## Search over strain along [1-100] under uniaxial stress for a target minimum direct gap of LiAlO2 (R-3m)

Using GPAW with RPBE, we change the strain along [1-100] under uniaxial stress for LiAlO2 (R-3m) until its minimum direct gap lies within 0.01 eV of 6.06 eV. Geometries come from an earlier relaxation with PBE. Calculations are limited to the settings 0, +0.8, +1.6 and +2.4 %.

A first calculation at 0 % yields 6.35 eV. Since the first run, at an extreme setting, came out too high, the search can only move in one direction. +0.8 % is next and yields 6.27 eV. A linear estimate based on the last two runs gives about +2.90 %. The closest setting available is +2.4 %, with 6.06 eV. The result is close enough to 6.06 eV, and the search ends here.

Below are the runs described above, in order of execution.

\begin{tabular}{lr}
\hline
strain (\%) & minimum direct gap (eV) \\
\hline
0 & 6.35 \\
0.8 & 6.27 \\
2.4 & 6.06 \\
\hline
\end{tabular}